The aim is to find which of 10 crystals with the zinc-blende structure has a minimum direct gap of 2.4 eV, to within 0.3 eV. The minimum direct gap is calculated with r2SCAN in GPAW 26.7.0, one candidate at a time. The geometries were taken from an earlier relaxation with PBE. Known values of mean atomic mass for the candidates are as follows.

| candidate | mean atomic mass (u) |
|---|---|
| AlAs | 51 |
| BeS | 21 |
| BeO | 13 |
| BN | 12 |
| AgI | 117 |
| AlN | 20 |
| GaP | 50 |
| GaSb | 96 |
| ZnO | 41 |
| InP | 73 |

Among crystals with the zinc-blende structure, a higher mean atomic mass has mostly gone with a smaller minimum direct gap in earlier results, and the choice of candidates is guided by this.

The first calculation, for BeO, yields 8.3 eV.

Since the result exceeds the target, InP is chosen next for its higher mean atomic mass of 73 u. Its value is 0.9 eV.

Joining the last two results by a straight line gives a mean atomic mass of about 61 u for the target. AlAs, with 51 u, is the closest of those remaining and gives 2.4 eV.

Being within the tolerance, this crystal satisfies the search, and no further candidates are examined.